Ca3P2 (P-3m1): setting the mean nearest-neighbour distance through the choice of strain along [11-20] under uniaxial stress

I searched for the strain along [11-20] under uniaxial stress that gives Ca3P2 (P-3m1) a mean nearest-neighbour distance of 2.868 Å, accepting a deviation of 0.001 Å. All runs used PBEsol with VASP 6.6.1. Please keep in mind that only -2, -1, 0, +1 and +2 % can be computed. Intermediate settings are not accessible.

At 0 %, the calculation gives 2.864 Å.

At this point the result is too low. It is known that stretching a crystal usually moves its atoms apart, so the search moves to +1 %. This gives 2.868 Å.

This lies within the tolerance, so the search ends here.